**Finding a given band gap among crystals that contain chlorine**

Calculations with PBE in VASP are used, one candidate at a time, to find which of 12 crystals that contain chlorine reaches a band gap of 4.97 eV, allowing 0.20 eV.

For each candidate the formation energy is already known from earlier calculations, and these values are collected in the following table.

\begin{tabular}{lrr}
\hline
candidate & structure & formation energy (eV/atom) \\
\hline
CsLaCl4 & R-3m & -2.31 \\
Na2SnCl6 & P4/mnc & -1.34 \\
KNaLi2I2Cl2 & R3m & -1.57 \\
Tl3Br2Cl & P-6m2 & -0.96 \\
CsTiCl3 & P6\_3/mmc & -1.73 \\
YTl2AuCl6 & Fm-3m & -1.29 \\
Li2ZnCl4 & spinel & -1.55 \\
InH2Cl & P6/mmm & 0.12 \\
SrCaBrCl3 & R3m & -2.35 \\
Ni3Sn2PCl & R3m & -0.28 \\
Ga7CCl12 & R-3 & -0.64 \\
Cs3ClO & Pnma & -1.40 \\
\hline
\end{tabular}

Among crystals that contain chlorine, a higher formation energy has generally gone together with a smaller band gap in earlier results, which helps to decide which candidate to try.

The first candidate is Tl3Br2Cl, with a calculated band gap of 2.13 eV. Since the result lies below the target, the next candidate should have a lower formation energy. The crystal CsLaCl4, with -2.31 eV/atom, gives 4.02 eV. To bring the result up, a crystal with a lower formation energy is needed, and SrCaBrCl3, with a formation energy of -2.35 eV/atom, gives 4.83 eV. The result lies within the allowed deviation from the target, and this crystal ends the search.